Among 12 crystals that contain arsenic, one with a longitudinal speed of sound of 6.6 km/s to within 0.1 km/s was sought. Candidates were calculated one at a time with PET-OMAD-S in UPET 0.3.1.

The volume per atom of each candidate, known from earlier calculations, is listed in the following table.

```
candidate     structure  volume per atom (Å³)
Al2AsP           Pmn2_1                  21.6
Ga7SbAs5P           R3m                  23.1
Al5Ga3As4P4          Cm                  22.0
GaInAsN             R3m                  18.7
AlGaIn2AsP3          Cm                  23.3
In4As2PN             Pm                  23.9
Al2B4Sb2AsP3         Cm                  16.9
Al5AsP4              Cm                  20.9
Ga5Sb2As2P          R3m                  24.4
In3Sb2As           P3m1                  32.4
Sc4Sb3As          Pm-3m                  23.4
CaMg2As2          P-3m1                  22.9
```

The choice of candidates was guided by earlier results for crystals that contain arsenic, in which those with a larger volume per atom mostly show a lower longitudinal speed of sound.

Calculation starts with GaInAsN, which gives 4.0 km/s. Since the value is below the target, the next choice is Al2B4Sb2AsP3, whose volume per atom is smaller at 16.9 Å³. The result is 6.6 km/s. This crystal is therefore the one sought, and the search ends here.